To find the strain along [010] under uniaxial stress at which Ba3Cd2Sb4 (C2/m) has a mean nearest-neighbour distance of 3.1499 Å, within 0.0008 Å, a series of PET-OMat-S calculations was run in UPET. Only the settings -1, 0, +1 and +2 % were available for the runs.

A first calculation at 0 % returns 3.1402 Å. At this point the result is too low. It is known that stretching a crystal usually moves its atoms apart. This points the search toward +2 %, where the value is 3.1503 Å. At +2 %, the calculation gives 3.1503 Å, which meets the target of 3.1499 Å. In total, two runs were needed.